This entry records the search for the strain along [010] under uniaxial stress at which the transverse strain of Ni3PdRu4Si4 (Pm) reaches -0.34 %, within 0.04 %. Each run is a PBEsol calculation performed in VASP. Calculations are available only at the following settings: -1, -0.5, +0.5 and +1 %.

The first run, at +0.5 %, gives -0.17 %. So far the result is too high. It is known that a crystal that is stretched in one direction usually shrinks across it. The search therefore moves to +1 %, which yields -0.35 %. This is close enough to the target of -0.34 % to satisfy the tolerance. The search therefore ends, having required two runs.